In this section I look among 12 crystals that contain scandium for one whose longitudinal speed of sound is 4.7 km/s, to within 0.2 km/s. Each candidate was calculated in turn with LDA, using GPAW 26.7.0. For each candidate I already have the volume per atom from previous calculations, which the following table lists.

\begin{tabular}{lrr}
\hline
candidate & structure & volume per atom (Å³) \\
\hline
ScInN2 & P4/mmm & 11.5 \\
ScTaO4 & I-4m2 & 12.7 \\
Sc3InC & Pm-3m & 17.6 \\
CuScO2 & R-3m & 12.1 \\
YScTa2O8 & P2 & 11.5 \\
YSc3Pt4Sb4 & P-43m & 20.9 \\
ScGaCu2 & Heusler & 13.7 \\
YScN2 & P4/mmm & 12.5 \\
BaScGeH & P-6m2 & 21.2 \\
ScRhS & half-Heusler & 16.3 \\
YScAlN3 & P3m1 & 10.9 \\
ScPt & CsCl type & 16.9 \\
\hline
\end{tabular}

To choose among the candidates, I rely on a trend seen in earlier results for crystals that contain scandium: where the volume per atom is larger, the longitudinal speed of sound is mostly lower. The search starts with YScAlN3. Its longitudinal speed of sound is 8.8 km/s. The result is above the target. Moving to a larger volume per atom, I took YSc3Pt4Sb4, at 20.9 Å³, which gives 4.6 km/s. I stop here, since this crystal meets the target of 4.7 km/s.